Problem: at which biaxial strain in the (100) plane does the in-plane stress of Si4SnC5 (I-4m2) reach 3.548 GPa, within 0.700 GPa? I answer this with GFN1-xTB calculations in tblite 0.8.0. I can only carry out calculations at -1.5, -0.75, +0.75 and +1.5 % and at no other setting.

A first run at −1.5 % yields −6.955 GPa.

So far the value is too low. From physics, more stretching needs more tensile stress. I therefore continue with +0.75 %, and the result is 3.212 GPa.

The result lies within the tolerance, and I end the search.